**A chosen formation energy sought among crystals of three elements**

The question was which of 12 crystals of three elements has a formation energy of -1.7842 eV/atom, within 0.0600 eV/atom. The formation energy was calculated with PBEsol in the unnamed plane-wave code, for one candidate at a time.

From earlier calculations, the following values of mean nearest-neighbour distance are available for the candidates:

| candidate | mean nearest-neighbour distance (Å) |
|---|---|
| MgHf3N4 (Pm-3m) | 2.23 |
| Hf3TiN4 (Pmmm) | 2.20 |
| Al2CuIr (Cmme) | 2.54 |
| ThFeSe3 (Cmcm) | 2.55 |
| NbNi4P2 (P4_2/mnm) | 2.25 |
| Sc2Zr2O7 (Fd-3m) | 2.10 |
| BaMn2Si2 (I4/mmm) | 2.57 |
| Ti2Pb3S7 (I4/mmm) | 2.52 |
| Ga5As4P (Cm) | 2.41 |
| InCuSe2 (R3m) | 2.45 |
| Al6AsP5 (P3m1) | 2.37 |
| Cd3SeS2 (Imm2) | 2.54 |

The candidates were chosen with the help of earlier results for crystals of three elements, in which a larger mean nearest-neighbour distance mostly goes together with a higher formation energy.

1. First, Ti2Pb3S7 was calculated, with a result of -0.7921 eV/atom.
2. The result exceeded the target, and Al6AsP5, whose mean nearest-neighbour distance was 2.37 Å, was chosen for its smaller mean nearest-neighbour distance. It gave -0.5508 eV/atom.
3. The result for Al6AsP5 moved away from the target, against the rule of thumb, so the mean nearest-neighbour distance is not all that counts. The search was continued. To bring the result down, Sc2Zr2O7 was taken next, as its mean nearest-neighbour distance of 2.10 Å is smaller. It gave -3.3233 eV/atom.
4. The last two results, joined by a straight line, reach the target at a mean nearest-neighbour distance of about 2.25 Å. The candidate nearest to this, NbNi4P2 (2.25 Å), gave -0.7254 eV/atom.
5. By a linear estimate through the last two results, the target lies at a mean nearest-neighbour distance of about 2.19 Å. Among the remaining candidates, Hf3TiN4 is closest, at 2.20 Å, and gave -1.8673 eV/atom.
6. A straight line through the last two results puts the target at a mean nearest-neighbour distance of about 2.20 Å. Of the candidates left, MgHf3N4 comes nearest (2.23 Å), and it gave -1.7663 eV/atom.

The tolerance is met, so this is the crystal that was being looked for.